Looking for the right electron affinity among films that contain mercury

The search is for one of 11 films that contain mercury with an electron affinity of 4.023 eV, give or take 0.030 eV. Each candidate is calculated in turn with PBE in VASP.

From previous calculations, the candidates have these values of band gap:

```
candidate,crystal structure,film,band gap (eV)
Hg2TeSe(11-20),R3m,6.9 Å,0.656
Zn2Cd2Hg2Te3S3(010),–,"9 Å, S at the surface",0.641
ZnHg4Te5(100),I-4m2,4.6 Å,1.305
Mg2Zn2HgTe5(11-20),R3m,9.0 Å,1.552
ZnCdHgS3(010),Cm,8.1 Å,1.439
Cd3Hg2SeS4(11-20),R3m,8.5 Å,1.172
Cu2HgI4(101),I-42m,5.6 Å,1.245
HgTe(110),–,"7 Å, Te at the surface",0.694
Mg2ZnHgTe4(11-20),R3m,9.1 Å,1.551
ZnHgTeSe(11-20),R3m,8.8 Å,1.042
Cd4HgS5(11-20),R3m,8.4 Å,1.415
```

Past results for films that contain mercury point the way, since a larger band gap in these crystals has mostly come with a smaller electron affinity.

The first candidate is Mg2Zn2HgTe5(11-20), with an electron affinity of 3.853 eV. That is too low, so the next pick has a smaller band gap: Cd4HgS5(11-20), at 1.415 eV. It gives 4.497 eV. A straight line through the last two results puts the target at a band gap of about 1.516 eV. Of the crystals left, Mg2ZnHgTe4(11-20) comes closest, at 1.551 eV, and it gives 3.874 eV. Drawing a straight line through the last two points suggests a band gap of roughly 1.518 eV. The nearest remaining candidate is ZnCdHgS3(010) (1.439 eV), which gives 4.469 eV. Here the search runs out of options. The results and the rule behind the search agree that the band gap should lie between 1.439 eV and 1.551 eV, and no candidate we have not yet tried comes within those bounds. For comparison, Mg2ZnHgTe4(11-20) got closest, at 3.874 eV.